Using PBE in the unnamed code, we will search for the isotropic strain at which the shortest interatomic distance of YN (rock salt) comes to 2.514 Å, allowing a deviation of 0.005 Å. For this question, the allowed settings are -3, -2.5, -2, -1.5, -0.5, 0, +0.5, +1, +1.5, +2.5 and +3 %. A run at any other setting is not possible.

Our first try is at +0.5 %, and it gives 2.465 Å.

So far the value is too low. Since stretching the lattice lengthens the bonds, the next setting should lie on the side this points to, so we try +1.5 %. It gives 2.490 Å.

Next, we draw a straight line through the last two points. It meets the target near +2.46 %, so we run at +2.5 %, the closest setting, and get 2.514 Å.

We are now within the tolerance, which ends the search after three runs.